We want to find the share of Hf replaced by Zr at which HfSnSe4 (single layer) has a lattice parameter a of 3.813 Å, to within 0.001 Å, using PET-MAD-S 1.6 in UPET 0.3.1. Only the settings 0, 25, 50, 75 and 100 % are available for runs, so the search is limited to these.

The search begins at 0 %, where the value is 3.803 Å. Since the extreme setting we began with gave a value that was too low, the search could only proceed in one direction. Running 25 % next gave 3.808 Å. The linear estimate from the last two runs is about 50 %. The closest setting we can use is 50 %, which yields 3.813 Å. This meets the tolerance, and the search is finished.

The runs discussed so far are summarised below, from first to last.

```
share replaced (%)	a (Å)
0	3.803
25	3.808
50	3.813
```